**Finding the strain along [100] under uniaxial stress that gives Na4SeSO8 (F222) the right minimum direct gap**

This search looks for the strain along [100] under uniaxial stress that brings the minimum direct gap of Na4SeSO8 (F222) to 3.903 eV, to within 0.005 eV, using PBEsol in the unnamed plane-wave code. Runs are available at -3.6, -2.4, -1.2 and 0 % and at no other settings.

A first calculation at −1.2 % yields 3.841 eV. The result lies below the target. To find out which way to go, a second run is made at −2.4 %, and it gives 3.872 eV. A linear estimate from the last two runs points to roughly −3.6 %, so the next run uses the nearest available setting, −3.6 %, and yields 3.902 eV. This is within the tolerance of the target value, so no further runs are needed.